Among 13 crystals of three elements, we look for one whose minimum direct gap comes to 3.283 eV within 0.200 eV, calculating the minimum direct gap with PBE0 in PySCF for one candidate after another. It should be said that the structures were not relaxed in these calculations but had been relaxed beforehand with PBEsol. For guidance we have the mean atomic mass of each candidate, which is known in advance and given in the following table.

| candidate | structure | mean atomic mass (u) |
|---|---|---|
| YAlN2 | P3m1 | 36 |
| Al3P2N | P3m1 | 26 |
| AlBP2 | P-4m2 | 25 |
| CdHgS2 | Pmn2_1 | 94 |
| AlIn2Sb3 | P3m1 | 104 |
| Li5BiO | F-43m | 37 |
| CaHF | half-Heusler | 20 |
| AlIn2P3 | P3m1 | 58 |
| Li2ICl | P3m1 | 44 |
| GaInP2 | P-4m2 | 62 |
| Al2InSb3 | Imm2 | 89 |
| GePb2Se3 | P-3m1 | 121 |
| ScInN2 | P-4m2 | 47 |

Earlier results for crystals of three elements show that those with a higher mean atomic mass mostly have a smaller minimum direct gap. This guides the choice among the candidates. A first calculation, for Al2InSb3, gives 2.136 eV. The value is below the target, and the next candidate is therefore GaInP2, whose mean atomic mass of 62 u is lower. Its result is 2.416 eV. As the last result is too low, we move to ScInN2, whose mean atomic mass is lower at 47 u, and obtain 3.654 eV. To bring the result down, a crystal with a higher mean atomic mass is chosen, namely AlIn2P3 at 58 u, and it yields 2.698 eV. The search ends after four runs without a crystal that meets the requirement. Both the values obtained and the guiding rule indicate that a mean atomic mass between 47 u and 58 u would be needed, yet no untried candidate has a mean atomic mass in that range. Of the crystals examined, ScInN2 came nearest, with 3.654 eV.